The mean nearest-neighbour distance of CdTe (zinc blende) as a function of strain along [111] under uniaxial stress: locating a target value

The aim here is to find the strain along [111] under uniaxial stress at which the mean nearest-neighbour distance of CdTe (zinc blende) comes to 2.821 Å, within 0.001 Å. Each step is an r2SCAN calculation run in VASP. Calculations are available only at -2.4, -1.2, 0, +1.2 and +2.4 %, so the answer has to be one of these settings.

A first calculation at +2.4 % yields 2.846 Å.

0 % is the next choice: the value is too high, and stretching a crystal usually moves its atoms apart. It yields 2.840 Å.

That was in the right direction but fell short, so the next run is at −1.2 %, further along, which gives 2.830 Å.

Fitting a straight line to the last two runs puts the target at about −2.3 %. We take −2.4 %, as close as we can get, and find 2.820 Å.

This lies within the tolerance, so 2.821 Å counts as reached after four runs in total.